### Picking a crystal by its formation energy from crystals that contain niobium

Among 15 crystals that contain niobium, which reaches a formation energy of -1.3753 eV/atom to within 0.0500 eV/atom? VASP 6.6.1 calculations with PBE+D3(BJ), one candidate at a time, will tell. For every candidate, the mean nearest-neighbour distance is already available from previous calculations and is listed below.

| candidate | structure | mean nearest-neighbour distance (Å) |
|---|---|---|
| NbSnSe2S2 | P2/m | 2.556 |
| Nb2PtSn2S10 | Cm | 2.427 |
| TaNbS4 | Cm | 2.460 |
| TaNbW2S8 | P1 | 2.420 |
| TaNbW2Se8 | P3m1 | 2.565 |
| NbSe2Br2 | C2/m | 2.544 |
| Nb2PbSb2O9 | I4/mmm | 2.094 |
| NbGaTe4 | P2/m | 2.783 |
| NbMo3Se8 | Pmm2 | 2.538 |
| NbSn3Se4S4 | P3m1 | 2.647 |
| YNbSe4 | P2/m | 2.627 |
| KNbCl6 | P2_1 | 2.474 |
| NbBiTe4 | P-6m2 | 2.970 |
| NbWMo2S8 | P-6m2 | 2.417 |
| NbSbCl | P3m1 | 2.660 |

The mean nearest-neighbour distance serves as a guide here, since earlier results for crystals that contain niobium show that a larger mean nearest-neighbour distance mostly comes with a higher formation energy.

We start with Nb2PtSn2S10 and obtain -0.6894 eV/atom.

Too high, so next comes a crystal with a smaller mean nearest-neighbour distance: Nb2PbSb2O9, at 2.094 Å. It gives -1.9698 eV/atom.

The value falls short of the target, so the next candidate has a larger mean nearest-neighbour distance. NbWMo2S8, at 2.417 Å, gives -1.0205 eV/atom.

No crystal was found. Judging by the results and the search rule, the mean nearest-neighbour distance should lie between 2.094 Å and 2.417 Å, yet every remaining candidate falls outside this interval. Closest was NbWMo2S8, with -1.0205 eV/atom.